## Data for crystals that contain titanium: locating a given density of states near the Fermi level

Which of 12 crystals that contain titanium has a density of states near the Fermi level of 0.668 states/eV per atom, within 0.020 states/eV per atom? To answer this, the density of states near the Fermi level is calculated for one candidate at a time with r2SCAN in the unnamed code.

Values of the volume per atom for all candidates, obtained in earlier calculations, are collected in the table below.

| candidate | structure | volume per atom (Å³) |
|---|---|---|
| TiNbRuMo | F-43m | 15.57 |
| Ti3NbSi4 | Pmmm | 14.75 |
| Zr3TiN4 | I4/mmm | 11.50 |
| Ti3Bi | P6_3/mmc | 18.52 |
| Ti2Si3Ge | C2 | 14.43 |
| TiVSi2 | P4/mmm | 15.40 |
| TiAlCuW | F-43m | 14.64 |
| TiTa2NbC4 | I-4m2 | 10.92 |
| TiMoN | P3m1 | 12.15 |
| TiTa2N3 | Amm2 | 10.45 |
| TiTaRu2 | Heusler | 15.07 |
| Zr3TiN4 | Cmmm | 11.46 |

Previous work on crystals that contain titanium shows that a larger volume per atom usually goes with a higher density of states near the Fermi level. Within crystals that contain titanium, this serves as a guide when choosing which candidate to calculate.

For TiTaRu2, the first candidate, the density of states near the Fermi level comes out at 0.862 states/eV per atom. The value is too high. A crystal with a smaller volume per atom is taken next, Ti2Si3Ge (14.43 Å³), and gives 0.346 states/eV per atom. The last two results, taken on a straight line, point to a volume per atom of about 14.83 Å³. Of those still untried, Ti3NbSi4 (14.75 Å³) lies closest, and it gives 0.579 states/eV per atom. The search ends here without a result. By the rule applied and the data gathered, the volume per atom of the wanted crystal ought to lie between 14.75 Å³ and 15.07 Å³. No remaining candidate has a value in this window. The closest approach was 0.579 states/eV per atom, for Ti3NbSi4.